This section determines the pressure for which the density of states near the Fermi level of AlAuI4 (R-3m) is 0.81 states/eV per atom within 0.01 states/eV per atom. All runs use PBE+D3(BJ) in the unnamed plane-wave code. Runs are available at 0, 0.5, 1 and 2 GPa and at no intermediate or further settings.

The first run, at 0 GPa, gives 0.91 states/eV per atom. With the first run at the edge of the range giving too high a value, the search could only move in one direction. 0.5 GPa was therefore used next and gave 0.85 states/eV per atom. A linear estimate from the last two results gives about 0.83 GPa. The closest setting that can be used is 1 GPa, and it gives 0.81 states/eV per atom. This is within the tolerance, so the search ends after three runs.